# Finding the right biaxial strain in the (110) plane for a chosen volume per atom in Ca4P2O (I4/mmm)

The aim is to find the biaxial strain in the (110) plane that gives Ca4P2O (I4/mmm) a volume per atom of 21.302 Å³, within 0.030 Å³. This is worked out with a series of calculations using PET-OMAD-S in UPET 0.3.1. Runs are possible at 0, +0.75, +1.5 and +2.25 %, and at no other settings.

The first run, at 0 %, gives 21.071 Å³. The value so far is too low. Since stretching a crystal usually gives it more volume, the next setting to try is +1.5 %, which gives 21.535 Å³.

Drawing a straight line through the last two results puts the target near +0.75 %. We take +0.75 %, the closest setting on offer, and get 21.303 Å³. That is within the tolerance, so the search ends here after three runs.